## Matching a desired surface energy within a set of films with (0001) faces

The task is to pick, from 10 films with (0001) faces, a crystal with a surface energy of 2.626 J/m² within 0.080 J/m². We calculate the surface energy with PBE in GPAW, one candidate at a time.

Earlier calculations give the mean nearest-neighbour distance for every candidate, as listed in the following table.

| candidate | crystal structure | film | mean nearest-neighbour distance (Å) |
|---|---|---|---|
| Ru(0001) | hcp | 17.0 Å | 2.626 |
| Nb3Te4(0001) | P6_3/m | 5.5 Å | 2.736 |
| Si3N4(0001) | P6_3/m | 7.3 Å | 1.693 |
| LiAg2(0001) | P-3m1 | 13.7 Å | 2.756 |
| Ti3Se4(0001) | P6_3/m | 7.1 Å | 2.477 |
| LiIn2(0001) | CdI2 type | 21.7 Å | 3.028 |
| GeO2(0001) | P3_121 | 13.4 Å | 1.773 |
| Rb3Bi(0001) | P6_3/mmc | 17.4 Å | 3.825 |
| WSi2(0001) | P6_422 | 6.6 Å | 2.536 |
| FeCo2(0001) | CdI2 type | 18.5 Å | 2.496 |

Earlier results for films with (0001) faces show that those with a larger mean nearest-neighbour distance mostly have a lower surface energy. This guides the choice of the next candidate.

The search opens with Ti3Se4(0001), whose surface energy is 0.736 J/m².

The value lies below the target, so the next candidate should have a smaller mean nearest-neighbour distance. We choose Si3N4(0001) (1.693 Å) and obtain 2.678 J/m².

This is the crystal we wanted, and the search ended after two runs.